We run GPAW with PBEsol on GeSn3C2 (I-4m2) and change the strain along [110] under uniaxial stress until the volume per atom lands on 19.552 Å³, within 0.010 Å³. We can only run calculations at -2, -1, 0, +1 and +2 %, so those are the settings we have to work with.

At 0 %, our first calculation gives 19.489 Å³.

Right now we are too low. Here the physics helps: stretching a crystal usually gives it more volume. That points us to +2 %, which gives 19.624 Å³.

We take a linear estimate through the last two runs: about +0.9 %. The nearest available setting, +1 %, gives 19.556 Å³.

That is within the tolerance, so we stop here after three runs.

The table below lists every run from above, in the order we ran them.

| strain (%) | volume per atom (Å³) |
|---|---|
| 0 | 19.489 |
| 2 | 19.624 |
| 1 | 19.556 |